We want the biaxial strain in the plane normal to [111] at which the pressure of BN (zinc blende) comes to 16.6 GPa, give or take 1.0 GPa. Calculations with PBEsol in the unnamed plane-wave code should tell us. The choice is restricted to the settings we can actually run, which are -2.5, -2.08, -1.67, -1.25, -0.83, +0.42, +0.83, +1.25, +1.67, +2.08 and +2.5 %.

First up is +0.83 %, giving −5.7 GPa. So far the result is too low. We know that stretching a crystal lowers the pressure in it, so that points to −1.25 % as the next setting. It gives 9.4 GPa.

A straight line through the last two runs reaches the target at about −2.24 %. The nearest available setting is −2.08 %, which gives 16.2 GPa. That is inside the tolerance, so the search stops here after three runs.